### Finding the pressure that gives InAlSb2 (P-4m2) a chosen density

This search looks for the pressure that gives InAlSb2 (P-4m2) a density of 5.812 g/cm³. The tolerance is 0.030 g/cm³. Each run uses LDA in VASP. Only 0, 2, 4 and 8 GPa can be used. Other settings are not available for runs.

A first calculation at 0 GPa gives 5.143 g/cm³. So far the result is too low. Since pressure raises the density, the search moves to 2 GPa. That run gives 5.332 g/cm³.

A straight line through the last two runs reaches the target at about 7.1 GPa. The nearest available setting is 8 GPa. It gives 5.793 g/cm³. That is close enough to 5.812 g/cm³. No further runs are needed.